Which of the crystals of four elements has the wanted effective hole mass

Search among 14 crystals of four elements for one with an effective hole mass of 1.81 mₑ, with a tolerance of 0.07 mₑ. The effective hole mass of each candidate is calculated in turn, with SCAN in VASP. For the structures, a prior r2SCAN relaxation was used. The table below collects the band gap of each candidate, known from previous calculations.

| candidate | band gap (eV) |
|---|---|
| KScHf2O6 (Amm2) | 3.90 |
| Y2TaNbO8 (P2) | 4.03 |
| Ag6AsPSe8 (Pm) | 0.44 |
| LaScB2S6 (R-3) | 2.30 |
| Sc3Al3Ga2N8 (Cm) | 1.92 |
| ZrHfGe2O6 (Amm2) | 2.78 |
| HfSiGe2O8 (C2/m) | 3.02 |
| Ca4BiAsO (Cmcm) | 1.25 |
| NaAgH2S2 (Pm) | 2.02 |
| AlGa2As2P (Cm) | 1.65 |
| Y2Sc2AlN5 (C2/m) | 0.69 |
| TiSi2GeO8 (P3m1) | 4.87 |
| LaGeNO2 (I2_12_12_1) | 0.36 |
| Si6GeSnO16 (C2) | 4.64 |

Previous data on crystals of four elements link a larger band gap to a larger effective hole mass in most cases, and that steers which candidate comes next. A first calculation on LaScB2S6 returns 0.73 mₑ. Below target, so the next pick is Y2TaNbO8, whose band gap, 4.03 eV, is larger. Result: 1.82 mₑ. This is the crystal we were looking for, so the search stops here.